### Which of the crystals of three elements has the density we want?

I look among 14 crystals of three elements for one with a density of 13.2 g/cm³, within 0.4 g/cm³. Each candidate is calculated separately with PBEsol in VASP.

The mean atomic mass is known for all candidates. The table below shows it.

| candidate | structure | mean atomic mass (u) |
|---|---|---|
| Cd6Te5Se | Cm | 116.0 |
| Fe2Co3Cu3 | P-4m2 | 59.9 |
| ZrTi7Si8 | Amm2 | 40.7 |
| AlB5N6 | P3m1 | 13.8 |
| In3AsO6 | R3 | 51.5 |
| TaSbO5 | Amm2 | 54.7 |
| B4P3N | Pmm2 | 18.8 |
| Cu3Au3Sn2 | R-3m | 127.4 |
| Sc2BC2 | I4/mmm | 24.9 |
| Sn2SO3 | R-3m | 52.9 |
| Na3SbO4 | I-43m | 31.8 |
| K2ZnH4 | I4/mmm | 21.1 |
| Ti3CoSi4 | Pm | 39.4 |
| In2Ag3Au3 | Pmm2 | 143.0 |

Among crystals of three elements, earlier results show that a higher mean atomic mass mostly comes with a higher density. So I use the mean atomic mass to decide which candidate to try.

The first candidate is B4P3N, and its density comes out as 3.1 g/cm³.

I need a higher value, so I go to a crystal with a higher mean atomic mass. For In2Ag3Au3, with 143.0 u, I get 13.1 g/cm³.

This is the crystal I was after, which ends the search.